In this part I wanted to find out at which share of Al replaced by Ga the distance to the site's neighbours of Al2NiCu (P4/mmm) reaches 2.7201 Å, within 0.0003 Å. To answer this I ran calculations with PET-OMat-S in UPET 0.3.1. Only 0, 6.25, 12.5 and 25 % could be used as settings in my runs.

I began with a run at 6.25 %, which gave 2.7193 Å. With the value too low and only one point so far, I needed a second run to see the trend. At 25 % I got 2.7212 Å. I drew a straight line through my last two results, which crosses the target near 14.1 %. The nearest setting available was 12.5 %, giving 2.7201 Å. Since this lies within the tolerance, I took it as the final result and stopped.

The runs I made, listed in the same order as I did them, are shown in this table.

```
share replaced (%),mean distance to neighbours (Å)
6.25,2.7193
25,2.7212
12.5,2.7201
```